**The biaxial strain in the (10-10) plane that gives AlInO3 (R32) a chosen in-plane stress**

The target is an in-plane stress of -4.72 GPa for AlInO3 (R32), with a tolerance of 0.70 GPa. The setting varied is the biaxial strain in the (10-10) plane. Each run uses PBEsol in Quantum ESPRESSO. Only the settings -2, -1, +1 and +2 % were available for the runs.

We begin at +1 %. The result is 3.14 GPa. The value obtained so far is too high. Since more stretching needs more tensile stress, the search moves to -1 %. This run gives -3.33 GPa. The target has not yet been reached in this direction. We go on to -2 %. The result is -6.77 GPa. No setting meets the target of -4.72 GPa. The neighbouring settings -2 % and -1 % give results on either side of it, but neither lies within the tolerance. The closer of the two is -1 %, with -3.33 GPa. A straight line between the two results reaches the target at about -1.4 %.